Looking through crystals of two elements for a crystal of the right minimum direct gap

Here the search is over 12 crystals of two elements for a minimum direct gap of 3.1 eV, allowing 0.2 eV. The calculations are done one at a time with G0W0@r2SCAN in VASP 6.6.1. Before these calculations, the structures had been relaxed with a different method, HSE06+D3. The table below lists the mean atomic mass of each candidate, which is known in advance.

```
candidate  structure  mean atomic mass (u)
CS2           rutile                    25
SbS2            C2/m                    62
GaSe             R3m                    74
GeCl3            R-3                    45
SnI3             R-3                   125
HgI           I4/mmm                   164
HgCl2           Pnma                    90
SiI3             R-3                   102
MgCl2           R-3m                    32
RuO4            C2/c                    33
AsCl5           C2/m                    42
SO2             Aea2                    21
```

Earlier results for crystals of two elements suggest that a higher mean atomic mass usually goes with a smaller minimum direct gap, and we use that to guide the choice. Starting with HgCl2, the calculated minimum direct gap is 5.5 eV. Since the result is too high, I moved to a crystal with a higher mean atomic mass, namely SnI3 (125 u), which gives 3.7 eV. The value is above the target. A crystal with a higher mean atomic mass is needed, so I took HgI (mean atomic mass of 164 u), and it gives 3.2 eV. So this is the one, and the search ends after three runs.